A sequence of runs with PBEsol in SIESTA 5.4.2 is carried out to identify the pressure at which the lattice parameter a of Al2Ga3Sb2As3 (I-4m2) equals 4.1427 Å within 0.0060 Å. The settings considered here are restricted to 0, 1.5, 3 and 6 GPa.

The search is begun at 0 GPa, where 4.1755 Å is found. It is known that pressure usually shortens the lattice parameters. With the current value too high, the calculation was therefore repeated at 3 GPa, which yielded 4.1145 Å. From a straight line through the two most recent results, the target is expected at about 1.6 GPa. The run is made at 1.5 GPa, the nearest available setting, and gives 4.1433 Å. The target is thus reached within the tolerance, and the search was completed after three runs.